This search aims to find the isotropic strain at which WC (P-6m2) attains a shortest interatomic distance of 2.24 Å, to within 0.01 Å, using PBE calculations in the unnamed code. Only the settings 0, +1.07, +2.21 and +3.26 % were available for the calculations, and any answer must be drawn from them.

The first run, at +3.26 %, gives 2.28 Å. The value so far was too high. Because stretching the lattice lengthens the bonds, the next run used +1.07 %, which gave 2.23 Å.

The value is therefore acceptable, and the search concludes after two runs in total. Interpolated between the calculated settings, the point giving exactly 2.24 Å lies at about +1.51 %.